### Finding the strain along [001] under uniaxial stress at which Mg5ZnO6 (P2/m) reaches a target minimum direct gap

At which strain along [001] under uniaxial stress does the minimum direct gap of Mg5ZnO6 (P2/m) reach 3.749 eV, within 0.003 eV? Calculations with PBE in FLEUR answer this. Runs can only be done at -3.6, -2.4, -1.2 and 0 %. Nothing in between is available.

Starting at 0 %, the calculation returns 3.586 eV. Run 1 was at an end of the available range. The value was too low. The search continues on the one remaining side. Setting -2.4 % gives 3.747 eV. That is close enough to the target of 3.749 eV, so the search stops here after two runs.